## A target maximum gap near the Fermi level among phosphorus-doped crystals

We are looking for a crystal among 14 phosphorus-doped crystals whose maximum gap near the Fermi level is 0.76 eV to within 0.08 eV. The maximum gap near the Fermi level is calculated for one candidate after another, using PBEsol in GPAW. We begin with what earlier calculations tell us: the change in volume per atom of every candidate, shown in the table below.

| candidate | crystal structure | defect | change in volume (%) |
|---|---|---|---|
| Ge6Te3SeS2 | P1 | P-doped, cell of 24 atoms | -1.60 |
| Tl3AsS3 | R3m | P-doped, +1.6% biaxial strain in the (0001) plane, cell of 28 atoms | -0.81 |
| NaCNO | R3m | P-doped, cell of 32 atoms | 6.08 |
| Sr4Se3S | R-3m | P-doped, cell of 32 atoms | 0.59 |
| SiO2 | P4_2/mnm | P-doped, cell of 24 atoms | 8.71 |
| Si | diamond | P-doped, cell of 32 atoms | -0.86 |
| La2O3 | P-3m1 | P-doped, +1.5% biaxial strain in the (0001) plane, cell of 30 atoms | 3.54 |
| AlBAs2 | I2_12_12_1 | P-doped, cell of 32 atoms | -0.87 |
| TiSi4C5 | Cm | P-doped, cell of 30 atoms | -0.74 |
| Zn2CdTeS2 | P3m1 | P-doped, cell of 36 atoms | -0.75 |
| TaCu3S4 | P-43m | P-doped, cell of 32 atoms | 0.26 |
| Ge2N2O | Cmc2_1 | P-doped, cell of 30 atoms | 1.74 |
| LiBeAs | P4/nmm | P-doped, cell of 24 atoms | -1.24 |
| Si3Ge2 | R-3m | P-doped, cell of 30 atoms | -0.82 |

Among phosphorus-doped crystals, earlier results show that the maximum gap near the Fermi level is mostly larger when the change in volume per atom is larger. This guided which candidate we tried.

First we calculate P-doped Si3Ge2, which gives 0.32 eV.

That lies below the target, so we move to P-doped Sr4Se3S, which has a larger change in volume per atom of 0.59 %. The calculation gives 1.55 eV.

A linear estimate from the last two results points to a change in volume per atom of roughly -0.32 %. Among the crystals not yet calculated, P-doped TiSi4C5 is nearest at -0.74 %, and we obtain 1.29 eV.

Since we are above the target, we look for a smaller change in volume per atom. For P-doped Tl3AsS3 it is -0.81 %, and the result is 0.70 eV.

With this result the crystal meets the requirement, and the search stops.